The question is which of these 17 crystals of space group P-43m has an elastic constant C12 of 121.8 GPa, within 5.0 GPa. The elastic constant C12 is calculated with PBEsol in the unnamed code, one candidate at a time. Earlier calculations already provide the volume per atom of all candidates:

```
candidate    volume per atom (Å³)
FeCu3Se4                    20.00
Hf4PdPt3Ge4                 18.91
Be4Te3O                     17.27
Ga4Sb3P                     26.22
Al4PN3                      12.62
Zn3CdS4                     20.49
Be4Se3O                     13.88
Li3VS4                      25.51
Ga4PN3                      13.34
ZnCd3Se4                    26.56
In4Sb3As                    32.96
In7Au4Sb                    23.68
FeCu3S4                     18.14
Si3Sn5                      28.80
TaCu3S4                     20.04
BeCu3S4                     16.11
Ge3C5                       10.11
```

The choice follows a trend seen in earlier results for crystals of space group P-43m: those with a larger volume per atom mostly have a lower elastic constant C12.

For Ge3C5, the first candidate, the result is 129.3 GPa. To bring the value down, the next candidate has a larger volume per atom: Al4PN3 (12.62 Å³). The result is 121.0 GPa. The value is acceptably close to 121.8 GPa, which makes this crystal the answer.